Goal: a mean nearest-neighbour distance of 2.6590 Å for MgO (rock salt), within 0.0200 Å, set by share of O replaced by Se. All runs are PET-OMAD-S calculations in UPET. Only the following settings are available for runs: 0, 25, 75 and 100 %.

A first calculation at 0 % yields 2.1092 Å. The opening run at the end of the available range fell short of the target. With one side excluded, 25 % is tried next. It gives 2.3260 Å. A linear estimate from the last two runs puts the target at about 63 %. The run at 75 %, the closest setting, gives 2.6181 Å. The step moved toward the target but fell short, so 100 % is next: 2.7233 Å. Look at 75 % and 100 %. No other setting lies between them. The target of 2.6590 Å falls between their results. But both results miss the tolerance. So the search ends with 75 % as the closest, at 2.6181 Å. Drawing a straight line between the two results gives about 85 %.

Below, the runs appear in the order in which they were made, with their results.

| share replaced (%) | mean nearest-neighbour distance (Å) |
|---|---|
| 0 | 2.1092 |
| 25 | 2.3260 |
| 75 | 2.6181 |
| 100 | 2.7233 |